Matching a chosen mean nearest-neighbour distance within crystals of space group Imma that contain oxygen

This search goes through 10 crystals of space group Imma that contain oxygen one at a time, calculating the mean nearest-neighbour distance with PBEsol in VASP, until one reaches 1.9341 Å within 0.0100 Å.

Each candidate's mean atomic mass is already on hand and is given in the table below.

| candidate | mean atomic mass (u) |
|---|---|
| YAlO3 | 32.8 |
| MgZnO2 | 30.4 |
| MgIn2O4 | 45.4 |
| MgGa2O4 | 32.5 |
| Mg2HfO4 | 41.6 |
| SrHfO3 | 62.8 |
| LiCo2O4 | 27.0 |
| MgAl2O4 | 20.3 |
| MgVCrO4 | 27.3 |
| TiCoCuO4 | 33.5 |

The choice is steered by earlier results for crystals of space group Imma that contain oxygen, in which mean atomic mass and mean nearest-neighbour distance mostly rise together, a higher mean atomic mass going with a larger mean nearest-neighbour distance.

1. The first candidate is SrHfO3, and its mean nearest-neighbour distance comes out as 2.1535 Å.
2. Since that is too high, Mg2HfO4 is run next for its lower mean atomic mass (41.6 u). It gives 2.0274 Å.
3. By a linear estimate the target sits at a mean atomic mass of about 25.9 u, so the next candidate is LiCo2O4, with 27.0 u, the nearest of those left. Result: 1.8363 Å.
4. A straight line through the last two results puts the target at a mean atomic mass of about 34.5 u. Of those left, TiCoCuO4 (33.5 u) is nearest, and it gives 1.9404 Å.

That is the one. Four runs in all.